The volume per atom of PtSn2Se6 (P-3m1) as a function of strain along [11-20] under uniaxial stress

For PtSn2Se6 (P-3m1), the task is to locate the strain along [11-20] under uniaxial stress that gives a volume per atom of 24.077 Å³, with a tolerance of 0.020 Å³. The runs are done with PET-MAD-S 1.6+D3(BJ) in UPET. We cannot choose the setting freely, because runs are possible only at -2.4, -1.2, 0, +1.2 and +2.4 %.

The first run, at +1.2 %, gives 24.412 Å³. Our current result is too high. We know from physics that stretching a crystal usually gives it more volume. This points to −1.2 % as the next setting, and the calculation gives 24.204 Å³.

From a straight line through the two latest points, the target should lie near −2.7 %. The closest setting available, −2.4 %, yields 24.087 Å³. At −2.4 % the result is 24.087 Å³, which meets the target of 24.077 Å³ after three runs.